Calculations with PBEsol in VASP were used to find the biaxial strain in the (0001) plane that brings the volume per atom of Al6CoPt3 (P3m1) to 15.56 Å³ within 0.02 Å³. Within this data set, the setting takes the values 0, +0.8, +1.6 and +2.4 % only.

The first run, at +2.4 %, gives 15.73 Å³.

The value obtained so far is too high, and stretching a crystal usually gives it more volume. The search therefore moved to +0.8 %, where the result is 15.40 Å³.

A linear estimate based on the last two runs gives about +1.58 %. Of the available settings, +1.6 % is closest. It yields 15.56 Å³.

The result agrees with the target of 15.56 Å³ within the tolerance, so no further runs were made.